Among 8 crystals that contain gallium, we search for one with a mean nearest-neighbour distance of 2.488 Å, within 0.020 Å, calculating each candidate in turn with PBEsol in VASP. We already know the mean atomic mass for all candidates. Here are the values.

| candidate | structure | mean atomic mass (u) |
|---|---|---|
| AlGaInSb3 | P3m1 | 96.1 |
| Ga2In6As7N | Pm | 85.4 |
| Ga3BSbP3 | P3m1 | 54.3 |
| Al3Ga2AsP4 | Cm | 41.9 |
| Ga2HgSe4 | I-4 | 93.7 |
| YGa3In2N6 | P3m1 | 51.0 |
| Al3Ga6In2SbP12 | C2 | 50.9 |
| Ga3AlN4 | C2/m | 36.5 |

In earlier results for crystals that contain gallium, candidates whose mean atomic mass is higher mostly have a mean nearest-neighbour distance that is larger. This guides which one the search tries. First up is AlGaInSb3, yielding 2.699 Å. Since the value lies above the target, we choose Ga3BSbP3 for its lower mean atomic mass, 54.3 u. Its result is 2.298 Å. Since the value lies below the target, we choose Ga2In6As7N for its higher mean atomic mass, 85.4 u. Its result is 2.450 Å. A straight line through the last two results puts the target at a mean atomic mass of about 93.2 u. Of the remaining candidates, Ga2HgSe4 comes nearest with 93.7 u, and it gives 2.457 Å. The search rule and the data collected over four runs agree on where to look: a mean atomic mass between 93.7 u and 96.1 u. The list of untried candidates, however, holds nothing in that interval, and the search ends there. Of all the crystals tested, Ga2HgSe4 comes closest, with 2.457 Å.